Among 9 crystals that contain sodium, we want one whose band gap comes to 1.0 eV, within 0.1 eV. Calculations run one candidate at a time with r2SCAN in GPAW 26.7.0. The geometries come from an earlier relaxation with LDA.

For every candidate, the mean atomic mass is known in advance. Here they are:

```
candidate                  mean atomic mass (u)
NaMgP (P6_3mc)                            26.09
NaAg2SbS4 (I-42m)                         61.09
Na2Hg2CS (P-6m2)                          81.87
Na2Hg2TeC (P-6m2)                         97.80
NaAg2BiS4 (I-42m)                         71.99
NaTlF4 (R-3m)                             50.56
NaNbO3 (cubic perovskite)                 32.78
NaGaF4 (R-3m)                             28.12
NaTaO3 (cubic perovskite)                 50.39
```

Earlier results for crystals that contain sodium show that those with a higher mean atomic mass mostly have a smaller band gap, which helps choose where to look next.

To start, we calculate Na2Hg2TeC and get 0.0 eV.

That is too low, so a crystal with a lower mean atomic mass is next: Na2Hg2CS, whose mean atomic mass is 81.87 u. It gives 0.0 eV.

Too low a value calls for a lower mean atomic mass. The candidate NaAg2BiS4, with 71.99 u, is calculated next and gives 0.0 eV.

Below the target. NaAg2SbS4 has a lower mean atomic mass, 61.09 u, and gives 1.0 eV.

That fits the target of 1.0 eV, so this crystal is the answer.